Search over biaxial strain in the (0001) plane for Cd2SeS (P3m1). Target density: 5.37 g/cm³ ± 0.01 g/cm³. Method PBEsol, program GPAW. We can compute at -1, -0.5, 0, +0.5 and +1 %, and at no setting in between.

The starting run, at +0.5 %, yields 5.28 g/cm³.

Current result: too low. Because stretching a crystal usually lowers its density, -0.5 % is the setting to try next. The run gives 5.34 g/cm³.

Drawing a line through the last two results gives about -1.00 %. At -1 % the result is 5.37 g/cm³.

This result is close enough to 5.37 g/cm³, and the search ends.